This entry records a search among 11 crystals that contain nitrogen for an effective hole mass of 0.72 mₑ, within 0.04 mₑ. I run TASK in GPAW for one candidate at a time. I used structures relaxed with PBEsol as input for these calculations. Earlier calculations give the following band gap for the candidates:

\begin{tabular}{lrr}
\hline
candidate & structure & band gap (eV) \\
\hline
GaAl3N4 & Pm & 5.0 \\
ScGa2N3 & I-4m2 & 3.1 \\
Sc2AlN3 & I4/mmm & 1.0 \\
ScGaN2 & R-3m & 2.3 \\
Li3N & P6\_3/mmc & 2.6 \\
MgSiSbN & P3m1 & 1.2 \\
AlGa2N3 & Cc & 3.8 \\
GaN & wurtzite & 3.1 \\
Ca3SbN & Pm-3m & 1.4 \\
PtN2 & Pa-3 & 1.6 \\
HfGe5N8 & I-4 & 2.5 \\
\hline
\end{tabular}

Among crystals that contain nitrogen, a larger band gap has mostly gone with a larger effective hole mass in earlier results, so I let that guide which candidate to try.

For AlGa2N3, the first candidate, I get 0.52 mₑ. To bring the value up I go to a larger band gap: GaAl3N4 at 5.0 eV gives 0.70 mₑ. That matches the target of 0.72 mₑ, so the search ends here after two runs.